The search covers 11 crystals that contain scandium, with a target band gap of 1.256 eV and a tolerance of 0.100 eV. Calculations are made with LDA in CP2K, one candidate at a time. For each candidate, the mean nearest-neighbour distance from previous calculations is shown in the table below.

| candidate | structure | mean nearest-neighbour distance (Å) |
|---|---|---|
| ScGaO3 | Cm | 1.93 |
| ScN | zinc blende | 2.08 |
| ScAl2GaP4 | Pm | 2.36 |
| ScAl2N3 | P-3m1 | 1.97 |
| Sc2Al2GaN5 | R3m | 1.93 |
| YSc2GaN4 | I4/mmm | 2.16 |
| Sc2Sb2Te5Se | Cm | 2.86 |
| Y2Sc5GaN8 | C222 | 2.22 |
| MgSc2S4 | spinel | 2.46 |
| ScAlIn2O6 | Cm | 1.97 |
| ScSb | rock salt | 2.87 |

In choosing among the candidates, use is made of the observation that, for crystals that contain scandium, a larger mean nearest-neighbour distance mostly goes with a smaller band gap.

A band gap of 0.000 eV is obtained for Sc2Sb2Te5Se, the first candidate.

The result is too low. MgSc2S4, whose mean nearest-neighbour distance is smaller at 2.46 Å, follows and gives 1.288 eV.

This crystal is therefore the one that was sought, and the search ends.